The goal is a crystal with a formation energy of -3.1450 eV/atom, within 0.1000 eV/atom, from among 14 crystals of space group I-42m. Each candidate is computed separately using SevenNet-0 in SevenNet.

Values of the volume per atom from earlier calculations are given below for all candidates.

| candidate | volume per atom (Å³) |
|---|---|
| ZrHf2TiSe8 | 23.29 |
| Zn2InAgSe4 | 26.28 |
| ZrHf2SnO8 | 11.62 |
| LaLuSc2O6 | 12.81 |
| ZrHf2TiS8 | 20.12 |
| KLaHf2O6 | 13.81 |
| FeCu2GeS4 | 18.75 |
| NaLaZr2O6 | 13.98 |
| KLaSn2O6 | 13.74 |
| SrTiAl2O6 | 10.21 |
| Rb3NbO8 | 18.04 |
| LaAl2BiO6 | 11.05 |
| TiZnCu2Se4 | 22.73 |
| ZnCu2PbS4 | 21.24 |

The choice is guided by earlier results for crystals of space group I-42m. In these, a larger volume per atom mostly accompanies a higher formation energy.

The search starts with LaLuSc2O6, which gives -3.4456 eV/atom. This is too low, so a crystal with a larger volume per atom is next: NaLaZr2O6, with 13.98 Å³. It gives -3.1389 eV/atom. The result matches the target of -3.1450 eV/atom within the tolerance. This crystal is the one looked for.